Finding the biaxial strain in the (0001) plane at which Sc3AlInN5 (R3m) reaches a target minimum direct gap

Target: a minimum direct gap of 1.730 eV (tolerance 0.010 eV) for Sc3AlInN5 (R3m), to be reached by adjusting the biaxial strain in the (0001) plane. Method LDA, code Quantum ESPRESSO 7.5. Calculations are limited to 0, +1.2, +2.4 and +3.6 %.

A first calculation at +1.2 % yields 1.628 eV. Since one run cannot show the direction, and the value is below the target, the next run is at 0 %. It yields 1.522 eV. From the last two runs, a linear estimate gives roughly +2.4 %. The closest setting that can be used is +2.4 %. It yields 1.725 eV. That meets the target of 1.730 eV. Search complete.